### Finding the shear strain between [001] and [100] that sets the mean nearest-neighbour distance of Ba3Se2S (Immm)

We look for the shear strain between [001] and [100] at which Ba3Se2S (Immm) has a mean nearest-neighbour distance of 3.182 Å. A deviation of up to 0.004 Å is accepted. Each run is an HSE06 calculation with VASP 6.6.1. Runs are only possible at 0, +1.5, +3 and +4.5 %.

The first run, at +3 %, gives 3.206 Å. The result lies above the target. A second run at +4.5 % should show the direction. It gives 3.182 Å. That is within the tolerance of the target. The search ends here.